### Search among crystals that contain magnesium for a crystal with a given mean nearest-neighbour distance

The aim is to find, among 14 crystals that contain magnesium, a crystal whose mean nearest-neighbour distance is within 0.05 Å of 2.71 Å. Each candidate is calculated in turn with r2SCAN in VASP.

Known values of mean atomic mass for the candidates are given below.

| candidate | structure | mean atomic mass (u) |
|---|---|---|
| LaMg | CsCl type | 81.61 |
| MgIn2Se4 | I-42m | 81.40 |
| CaMgAsI | Pmm2 | 66.55 |
| MgSiP2O8 | Amm2 | 20.19 |
| MgHf | R-3m | 101.40 |
| MgCu2 | cubic Laves | 50.47 |
| MgZnSeS | R3m | 50.18 |
| MgCd3Cu2O6 | P31m | 48.72 |
| MgZn2CdTe4 | P-4m2 | 97.23 |
| MgRh2O4 | spinel | 42.02 |
| Mg3Zn3TeS5 | P3m1 | 46.41 |
| MgH2 | fluorite | 8.77 |
| K2BaMgP2O8 | P-3m1 | 30.70 |
| Mg3PbS4 | R3m | 51.04 |

Previous results for crystals that contain magnesium link a higher mean atomic mass mostly to a larger mean nearest-neighbour distance, and the choice is based on this.

First, Mg3PbS4 is calculated, giving 2.49 Å.

The value falls short of the target, so CaMgAsI, with a higher mean atomic mass of 66.55 u, comes next and gives 2.73 Å.

This result is within tolerance of the target, so this is the crystal sought.